We look among 11 crystals with the half-Heusler structure for one with a longitudinal speed of sound of 4.7 km/s, within 0.1 km/s. The candidates are calculated one after the other with SevenNet-l3i5, using SevenNet. As a guide, the table below shows the mean atomic mass of each candidate, known beforehand.

```
candidate  mean atomic mass (u)
CuPtSb                   126.80
MgPtSb                   113.72
PtIrSi                   138.46
TiNiSi                    44.88
PdPtSi                   109.86
ScPtSb                   120.60
NaLiS                     20.66
HfPtSi                   133.89
AlGaCo                    51.88
TiNiGe                    59.73
TaCoSi                    89.32
```

The choice is guided by earlier results for crystals with the half-Heusler structure, in which those with a higher mean atomic mass mostly have a lower longitudinal speed of sound.

1. First, CuPtSb is calculated, giving 3.5 km/s.
2. The result is below the target. We therefore move to a lower mean atomic mass and take TaCoSi (89.32 u), which gives 4.7 km/s.

This crystal is therefore the one we were looking for, and no further candidates need checking.